**Finding a suitable bulk modulus among crystals of three elements**

We have 15 crystals of three elements and want one whose bulk modulus is 47.4 GPa, give or take 7.0 GPa. The bulk modulus is calculated with UPET at the PET-OMat-S level, one crystal at a time.

From earlier calculations we already know the volume per atom of each candidate:

```
candidate  structure  volume per atom (Å³)
Fe2PtRu       P4/mmm                13.174
ZrNiSi2         P4mm                15.199
GaFe6Sn        P-6m2                13.129
Al3Fe2Ni       P-3m1                11.766
Si3Ge3Sn2         Cm                25.221
FeCo3Ni           Cm                11.013
Al3CoRh4        P3m1                13.764
KScGa8          C2/m                20.651
CsV2P2        I4/mmm                23.747
Ta2W2Mo           Cm                16.804
HfTiSi4         Amm2                15.406
Cd3PbSe4       Pm-3m                25.358
Al7InP8        P-3m1                16.907
Al4NiCu3        Pmmm                12.853
Cr2W3N5        P-6m2                 9.681
```

In earlier results for crystals of three elements, the volume per atom and the bulk modulus mostly move in opposite directions, with a larger volume per atom going with a lower bulk modulus. This tells us which candidate to pick. The first candidate is Fe2PtRu. Its bulk modulus comes out as 154.1 GPa. Since the value is too high, we look for a larger volume per atom. KScGa8 has 20.651 Å³, and its result is 46.7 GPa. That falls within the tolerance, so the search among the crystals is complete.